# Selecting one of the crystals of three elements by its maximum zone-centre phonon frequency without LO shift

The question is which of 9 crystals of three elements reaches a maximum zone-centre phonon frequency without LO shift of 295 cm⁻¹ to within 30 cm⁻¹. Candidates are calculated one after another with PET-MAD-S 1.6 in UPET 0.3.1. Earlier calculations give the following values of bulk modulus for the candidates.

| candidate | structure | bulk modulus (GPa) |
|---|---|---|
| K2PdF4 | P4/mmm | 25 |
| Hg3NF3 | Pm-3m | 95 |
| Ag3SbTe4 | C2/m | 42 |
| Al7Sb6As | R3m | 53 |
| Lu3InN4 | C2/m | 166 |
| WSiC2 | Pm | 236 |
| In2Ag3Au3 | Pmm2 | 79 |
| Nb3CN2 | C2/m | 258 |
| LiCuH2 | P4/mmm | 81 |

Earlier results for crystals of three elements show that those with a higher bulk modulus mostly have a higher maximum zone-centre phonon frequency without LO shift. This guides the choice of candidates.

1. The search starts with Ag3SbTe4, which gives 160 cm⁻¹.
2. This is too low, so a crystal with a higher bulk modulus is taken next: In2Ag3Au3, with 79 GPa. It gives 173 cm⁻¹.
3. Too low. Moving to a higher bulk modulus, the search takes Hg3NF3, whose bulk modulus is 95 GPa, and obtains 316 cm⁻¹.

The result matches the target of 295 cm⁻¹, so this crystal is the one looked for, found after three runs.